Here's the question: at which biaxial strain in its plane does the electron affinity of CaZnCl4 (single layer) reach 3.49 eV, to within 0.01 eV? We answer it with HSE06@PBE calculations in GPAW. One thing to keep in mind is that the structures were relaxed beforehand with a different method, PBE. The runs available to us cover 0, +0.75, +1.5 and +3 %, and nothing in between.

At 0 %, the first calculation comes out at 3.45 eV. Because the first run used an extreme setting and undershot, every remaining candidate lies on the same side. Next up is +0.75 %, and it comes out at 3.49 eV. Here the result is inside the tolerance, and the search is done after two runs.